Calculations with PET-OMAD-S in UPET were used to establish the pressure at which AlSb (zinc blende) attained a Poisson's ratio of 0.3171, with a tolerance of 0.0050. The grid of settings comprised 0, 2, 4 and 6 GPa only.

The search began at 0 GPa, where the value was 0.2433. A value that was too low came from the first run, which used an extreme setting. The remaining settings all lay on one side, so 2 GPa was taken next, with a result of 0.2884.

According to a linear estimate based on the last two runs, the target lay at about 3.3 GPa. The next run was therefore made at 4 GPa, giving 0.3152. This lay close enough to the target of 0.3171, and the search stopped after three runs.